## Finding the strain along [100] under uniaxial stress that gives AlIn4As5 (I-4m2) the right volume per atom

At what strain along [100] under uniaxial stress does AlIn4As5 (I-4m2) arrive at a volume per atom of 27.80 Å³, give or take 0.02 Å³? The search below answers this with PBE+D3 calculations in CP2K 2026.2. Because runs can only be performed at -2.4, -1.6, -0.8 and 0 %, the question comes down to choosing among these settings.

At 0 %, the opening run comes out at 27.91 Å³. So far the result is too high. Physics offers a guide here: stretching a crystal usually gives it more volume. Following that hint, the next run uses -1.6 % and yields 27.70 Å³. Fitting a straight line to the last two points puts the target near -0.84 %. At -0.8 %, the nearest setting available, the result is 27.81 Å³. With that, the target of 27.80 Å³ is met within the tolerance, and three runs turned out to be enough.